For MgTe (wurtzite), the question is which biaxial strain in the (0001) plane gives a minimum direct gap of 3.704 eV, within 0.010 eV. Calculations with PBE0@PBE, run in GPAW, are used to answer it. All structures were first relaxed with PBE. Only then were the listed properties calculated, with a different method. Keep in mind that runs exist only for -1, 0, +1 and +2 %, so the answer must be one of these settings.

Run one is made at 0 %. It gives 3.821 eV.

Since the result is too high and a single run gives no direction, the next calculation is at +1 %. The result is 3.701 eV.

The run at +1 % gives 3.701 eV, which meets the target. In total the search needed two runs.